## Reaching a target mean nearest-neighbour distance in GaB5As6 (Pmm2) by varying the strain along [001] under uniaxial stress

The task is to find the strain along [001] under uniaxial stress that brings the mean nearest-neighbour distance of GaB5As6 (Pmm2) to 2.078 Å, within 0.001 Å. Each run is a GFN1-xTB calculation in tblite. Only the settings -3, -2, -1 and 0 % are open to us.

At 0 %, the first run yields 2.088 Å. So far the value is too high. We know that stretching a crystal usually moves its atoms apart. The search therefore moves to -1 %. The result is 2.085 Å. A linear estimate from the last two runs points to about -3.3 %. The closest setting we can use is -3 %. The result there is 2.079 Å. That result is close enough to the target of 2.078 Å. The search stops here.